Setting the biaxial strain in the (111) plane for a target mean nearest-neighbour distance in LuNiSb (half-Heusler)

Calculations with MACE-MPA-0 in MACE are used to find the biaxial strain in the (111) plane at which the mean nearest-neighbour distance of LuNiSb (half-Heusler) comes to 2.66 Å, within 0.01 Å. The available runs cover 0, +1.2, +2.4 and +3.6 % and nothing in between.

Starting from 0 %, the calculation gives 2.71 Å.

The search began at one boundary of the settings, where the value proved too high. Moving to the only side left, it tries +2.4 % and finds 2.68 Å.

The last two results, joined by a straight line, suggest about +4.0 %. At +3.6 %, the nearest setting on offer, the value is 2.66 Å.

With the target reached within the tolerance, no further runs are needed. In total the search took three runs.